The question is which pressure brings the lattice parameter a of Rb2S (antifluorite) to 7.631 Å, with a tolerance of 0.050 Å. It is answered with r2SCAN calculations in VASP. Only the following settings can be computed: 0, 2, 4, 6 and 8 GPa.

The initial run is at 0 GPa. It gives 7.775 Å.
So far the result is too high. It is known that pressure usually shortens the lattice parameters. This points to 4 GPa as the next setting, and it gives 7.371 Å.
Fitting a straight line to the last two results puts the target near 1.4 GPa. The run is made at 2 GPa, the nearest available setting, giving 7.537 Å.
The results for 0 GPa and 2 GPa enclose 7.631 Å, yet both fall outside the tolerance, and these two settings are neighbours. The best available result is therefore 7.537 Å, from 2 GPa. On a straight line between the two, the target is reached at about 1.2 GPa.